The question is which of 16 crystals of space group C2/m has a maximum zone-centre phonon frequency without LO shift of 594.0 cm⁻¹, within 20.0 cm⁻¹. I calculated the maximum zone-centre phonon frequency without LO shift for one candidate at a time, with SevenNet-l3i5 in SevenNet.

Below is the mean atomic mass of each candidate, known before the search.

| candidate | mean atomic mass (u) |
|---|---|
| HfTiNb2C4 | 57.5 |
| Rb6Br5Cl | 79.0 |
| Li2Al3AgO6 | 24.9 |
| Ti4TaAlGa4 | 67.8 |
| YSc4AlN6 | 31.6 |
| Sc4AlGaN6 | 30.0 |
| HfMo4N5 | 63.2 |
| Cr3Mo4N7 | 45.6 |
| Sr2HfRuO6 | 55.1 |
| HfWMo2N4 | 76.3 |
| Li2AlNiO4 | 20.4 |
| ZrTi2VN4 | 36.7 |
| Y4PClO4 | 48.6 |
| SrZrCo4Ge4 | 70.5 |
| Li2Au3H6 | 55.5 |
| Zn2Cd5O7 | 57.5 |

For crystals of space group C2/m, earlier results link the two properties in opposite directions. Those with a higher mean atomic mass mostly have a lower maximum zone-centre phonon frequency without LO shift. I picked candidates on that basis. The first candidate is Rb6Br5Cl. Its maximum zone-centre phonon frequency without LO shift comes out as 101.2 cm⁻¹. This falls short. Sr2HfRuO6 has a lower mean atomic mass, 55.1 u, so I tried it next. It gives 778.4 cm⁻¹. A straight line through the last two points suggests a mean atomic mass of about 61.6 u. So I took HfMo4N5, at 63.2 u, the closest remaining match. That gives 608.9 cm⁻¹. This is the one. The search among the crystals stops here.